**GaB2AsN2 (P3m1): setting the change in volume per atom by varying the pressure**

At which pressure does the change in volume per atom of GaB2AsN2 (P3m1) come to -2.661 %, within 0.200 %? This was determined from PBE calculations in VASP 6.6.1. The available settings are limited to 2.5, 5, 7.5 and 10 GPa.

The initial run was done at 10 GPa and yields -5.041 %. 7.5 GPa was taken next, giving -3.893 %. This follows because the first run, made at an extreme setting, was too low, so only settings on one side were left. A linear estimate from the last two runs puts the target at about 4.8 GPa. The closest setting available, 5 GPa, was used and gives -2.674 %. The target of -2.661 % is thus met within tolerance, and the search stops here.